### Choosing the biaxial strain in the (0001) plane for a desired strain normal to the plane in La2O3 (P6/mmm)

The aim of this search is to find the biaxial strain in the (0001) plane at which the strain normal to the plane of La2O3 (P6/mmm) reaches 0.41 %, within 0.08 %. The question is answered with PBEsol calculations in Quantum ESPRESSO 7.5. The calculations are possible at the settings -2, -1, +1 and +2 % and at no others.

As a starting point, a run at +2 % yields -0.76 %. A crystal that is stretched in a plane usually gets thinner across it, as is known from physics. With the current value too low, this fixes the side on which the next setting lies, and -1 % was therefore run. Its result was 0.41 %. This result lies close enough to the target, so no further runs are needed.